Finding the pressure that gives ScInO3 (R3c) a target mean nearest-neighbour distance

For ScInO3 (R3c), the goal is a mean nearest-neighbour distance of 2.0778 Å within 0.0020 Å, and PBEsol calculations in CP2K are used to find the pressure that achieves it. Runs were possible at 0, 3, 6, 9 and 12 GPa and at no other settings, which limits the question to these points.

Starting at 9 GPa, the calculation returns 2.0461 Å. The value so far was too low. Because pressure usually brings the atoms closer together, the next run used 6 GPa, which gave 2.0560 Å. A linear estimate from the last two runs points to about -0.6 GPa, so we run at 0 GPa, the closest available setting, and obtain 2.0779 Å. The value is therefore acceptable, and the search concludes after three runs in total.